The question is which of 10 films that contain tin has an electron affinity of 5.711 eV. A tolerance of 0.100 eV is allowed. Each candidate is calculated one at a time with SCAN in VASP. Before these calculations, the structures had been relaxed with r2SCAN. The band gaps below are taken from earlier calculations, one per candidate.

| candidate | crystal structure | film | band gap (eV) |
|---|---|---|---|
| Sr2TiSnO6(100) | I4/m | 11.2 Å | 3.07 |
| Ba2SnPbO6(100) | I4/m | 11.8 Å | 0.48 |
| Ge2SnN4(010) | P2_1/m | 4.8 Å | 0.25 |
| CdSnAs2(110) | I-42d | 8.6 Å | 0.78 |
| Sn2Pb3S5(010) | C2/m | 11.7 Å | 1.44 |
| SiSn(100) | Imm2 | 8.4 Å, H-capped | 1.32 |
| KSn2AsBr2(11-20) | P-6m2 | 4.2 Å | 1.41 |
| SrAlSnH(11-20) | P3m1 | 8.9 Å | 0.52 |
| Si3Sn(100) | P2/m | 17.1 Å, H-capped | 0.55 |
| ZnSnAs2(110) | I-42d | 8.3 Å | 0.59 |

For films that contain tin, band gaps and electron affinities mostly move in opposite directions in earlier results. So a larger band gap points to a smaller electron affinity. The choice follows this rule. The search begins with SrAlSnH(11-20). It gives 3.483 eV. The value falls short of the target. We pick a smaller band gap. Ge2SnN4(010) has 0.25 eV and yields 5.867 eV. A linear estimate asks for a band gap of about 0.27 eV. Of the remaining crystals, Ba2SnPbO6(100) is nearest, with 0.48 eV. This gives 5.688 eV. This crystal meets the target of 5.711 eV. The search stops here.